# Finding the number of layers that gives WS2 (P6_3/mmc) a desired band gap

At which number of layers does the band gap of WS2 (P6_3/mmc) come to 1.67 eV, within a tolerance of 0.06 eV? To answer this, a series of HSE06@PBE calculations was run in GPAW. The crystal structures used in these calculations had previously been relaxed with PBE+D3(BJ). Calculations are available only at 1, 2, 3 and 5 layers, so the answer can be given only in terms of these settings.

The first run, at 2 layers, gives 1.89 eV. This is too high, and a single run does not show in which direction the setting should move, so a second run is made at 5 layers, giving 1.46 eV. Since the target falls between the results at 2 layers and 5 layers, a setting between them, 3 layers, is tried next, giving 1.63 eV. This lies within the tolerance of the target, and the search therefore ends here.